The question here is which of the 10 crystals of space group P3m1 comes to a density of 3.818 g/cm³, to within 0.100 g/cm³. Calculations are done one candidate at a time, with PBE in VASP 6.6.1.

For reference, the mean atomic mass of every candidate is given below.

| candidate | mean atomic mass (u) |
|---|---|
| Cd2TeO | 92.1 |
| CdHg2Se3 | 125.1 |
| BeSe2 | 55.7 |
| BeCd4Te | 97.7 |
| BP2 | 24.3 |
| ZrAl3B3N | 27.3 |
| NbAs | 83.9 |
| MoSiP3 | 43.4 |
| AlGa3Sb4 | 90.4 |
| Al2InAs3 | 65.6 |

Earlier results for crystals of space group P3m1 show that those with a higher mean atomic mass mostly have a higher density, and this guided the choice of candidates. The search begins with NbAs, whose density comes out at 6.831 g/cm³. Too high. Moving to a lower mean atomic mass, the search takes BP2, at 24.3 u, which returns 2.946 g/cm³. On a linear estimate the target corresponds to a mean atomic mass of about 37.7 u. Among those left, MoSiP3 lies closest with 43.4 u. Its result is 3.759 g/cm³. That matches 3.818 g/cm³ closely enough, so the search stops after three runs.